Using r2SCAN+rVV10 in VASP, we searched among 12 crystals that contain tungsten for one whose formation energy is -1.0439 eV/atom, allowing a deviation of 0.0400 eV/atom, and calculated the candidates one by one.

The mean nearest-neighbour distance of each candidate is known from earlier calculations and is listed in the table below.

```
candidate	mean nearest-neighbour distance (Å)
WCl6 (Im-3m)	2.289
TaW2MoTe8 (Pmm2)	2.735
W3MoTe8 (P-6m2)	2.726
PtWS4 (C2/m)	2.405
W4Te3Se4S (Pm)	2.549
WSnO5 (I4mm)	1.858
TaW2Se4S2 (P3m1)	2.506
GaIn7WSe7 (P3m1)	2.601
TaWTeSe3 (P3m1)	2.600
Nb3WTe7S (Pm)	2.722
WMoTe2S2 (P-6m2)	2.575
ReWTe4 (P-3m1)	2.713
```

For crystals that contain tungsten, previous results indicate that the formation energy tends to be higher where the mean nearest-neighbour distance is larger, and the choice of the next candidate followed this trend.

Our starting point was GaIn7WSe7, for which the calculation gave -0.2870 eV/atom.

This is too high, so we turned next to a crystal with a smaller mean nearest-neighbour distance, namely WCl6, whose mean nearest-neighbour distance is 2.289 Å. It gave -1.0346 eV/atom.

That matches the target of -1.0439 eV/atom, and the search was complete.